This section follows a search among 10 crystals of space group I-42m for a formation energy of −0.81 eV/atom, within 0.05 eV/atom, in which the candidates are calculated one at a time with r2SCAN in the unnamed plane-wave code. The mean nearest-neighbour distance of each candidate is already known from earlier calculations and is listed in the following table.

| candidate | mean nearest-neighbour distance (Å) |
|---|---|
| Li2HgSiSe4 | 2.394 |
| Zn2AlAgS4 | 2.314 |
| TlCd2AgSe4 | 2.655 |
| CdAg2GeTe4 | 2.693 |
| ZrTi3O8 | 1.894 |
| CdAg2SnTe4 | 2.792 |
| KMg2InS4 | 2.537 |
| CdAg2SiTe4 | 2.642 |
| K3NbO8 | 1.831 |
| Ga4GeSn3 | 2.693 |

Earlier results for crystals of space group I-42m show that those with a larger mean nearest-neighbour distance mostly have a higher formation energy as well, and this guides the choice among the candidates. The first candidate is CdAg2SiTe4, whose formation energy comes out as −0.22 eV/atom. Being too high, this points towards a smaller mean nearest-neighbour distance. The candidate Li2HgSiSe4, with a mean nearest-neighbour distance of 2.394 Å, gives −0.84 eV/atom. The value lies within the tolerance, so this is the crystal the search was meant to find.